At which biaxial strain in the (0001) plane does the mean nearest-neighbour distance of MgZnO2 (P3m1) reach 1.9871 Å, within 0.0010 Å? Calculations with PET-OMAD-S in UPET 0.3.1 answer this. The available settings are limited to 0, +1, +2 and +3 %.

The run at 0 % comes first and gives 1.9728 Å. So far the value was too low. The next setting, +1 %, lies on the side indicated by the fact that stretching a crystal usually moves its atoms apart. Its result was 1.9800 Å. A linear estimate from the last two results puts the target near +2.0 %. The closest setting is +2 %, which gives 1.9867 Å. This meets the target of 1.9871 Å within the tolerance, and the search stops after three runs.